There are 9 crystals of space group I4/mmm to choose from. The aim is a minimum direct gap of 5.082 eV, within 0.090 eV. Candidates are calculated one after the other with LDA in SIESTA.

Before the search, the mean atomic mass is known for all candidates. Here are the values.

```
candidate	mean atomic mass (u)
Ca2SiO4	24.61
Ba4As2O	102.17
Sr4As2O	73.76
Ca4As2O	46.59
Li2Nb2PbO7	43.24
Ca4BiI5	100.38
K5Ba2Sb3	83.54
Ba2SnO4	65.34
Ca4PI5	82.58
```

We use a rule from earlier results for crystals of space group I4/mmm. In these crystals, the minimum direct gap mostly falls as the mean atomic mass rises. So a higher mean atomic mass points to a smaller minimum direct gap.

The first candidate is Ca4PI5. Its minimum direct gap comes out at 1.869 eV. This result is too low. A crystal with a lower mean atomic mass is tried next. That is Ca2SiO4, with a mean atomic mass of 24.61 u. It gives 5.022 eV. The result lies within the tolerance. So this is the crystal sought.